Which of 11 crystals of space group R-3m that contain nitrogen has a basal-plane Drude plasma energy of 2.74 eV, within 0.20 eV? Candidates are calculated one at a time with PBEsol in the unnamed plane-wave code.

The following table gives the volume per atom of every candidate. These values come from earlier calculations.

| candidate | volume per atom (Å³) |
|---|---|
| YZrN2 | 12.85 |
| Mg2InN | 16.80 |
| Mg2Ni3N | 11.39 |
| Zr2AlN | 16.10 |
| InCu2N | 13.24 |
| W3N2 | 11.19 |
| Ba2N | 33.26 |
| ZrHfN2 | 11.60 |
| Ca2N | 23.18 |
| ScTiN2 | 10.08 |
| LaHfN2 | 13.97 |

Earlier results for crystals of space group R-3m that contain nitrogen show that those with a larger volume per atom mostly have a lower basal-plane Drude plasma energy. This was used to guide the choice. For the first candidate, Zr2AlN, the result is 3.93 eV. Because the result is too high, Ca2N is calculated next, as its volume per atom of 23.18 Å³ is larger. It gives 3.23 eV. Since the value is too high, the next candidate should have a larger volume per atom. Ba2N (33.26 Å³) is chosen and gives 2.63 eV. The result matches the target of 2.74 eV, so this is the crystal sought. The search took three runs.